Calculations with Stillinger-Weber in LAMMPS are used to find at which share of S replaced by Se the mean nearest-neighbour distance of CdZnS2 (P-4m2) equals 2.4534 Å, within 0.0050 Å. Calculations are available only at 0, 25, 50, 75 and 100 %.

The search begins at 50 %, which gives 2.4413 Å.

The result lies below the target. Since one run cannot show the direction, a second one is made at 75 %. It yields 2.4554 Å. This meets the target of 2.4534 Å within the tolerance, which ends the search.